Among 12 films that contain sulfur, one with an electron affinity of 1.620 eV, within 0.100 eV, is sought. Calculations with PBEsol in SIESTA 5.4.2 are run one candidate at a time. The crystal structures were relaxed beforehand with another method, r2SCAN.

The table below shows the band gap for each candidate. The values come from earlier calculations.

```
candidate,crystal structure,film,band gap (eV)
Lu4S5O(100),C2,19.6 Å,2.3
NaS(11-20),P6_3/mmc,6.7 Å,1.2
CdBiS2Br(100),C2/m,6.6 Å,0.8
LaSO(110),Cmce,8.0 Å,2.0
CsLuS2(11-20),R-3m,7.9 Å,2.4
Sn3TeSeS(11-20),P3m1,6.4 Å,0.6
Cu2GeS3(100),Imm2,5.6 Å,0.2
Cd4Te2SeS(11-20),R3m,6.6 Å,1.6
Pb2SeS(100),P4/nmm,4.3 Å,1.6
Cu2S(001),P4_32_12,10.4 Å,1.1
SrSnS2(010),P2_1/c,17.5 Å,1.5
BaZrS3(100),Pnma,10.6 Å,0.9
```

For films that contain sulfur, earlier results link the band gap and the electron affinity. A larger band gap mostly means a smaller electron affinity. The choice of candidates follows this rule.

The search begins with Cu2S(001). Its electron affinity is 3.503 eV. Since the value is too high, we move to a larger band gap. The candidate is Lu4S5O(100) (2.3 eV), which gives 3.064 eV. The value exceeds the target. CsLuS2(11-20), whose band gap is larger at 2.4 eV, is calculated next. It gives 1.545 eV. This matches the target of 1.620 eV. The search stops with this crystal.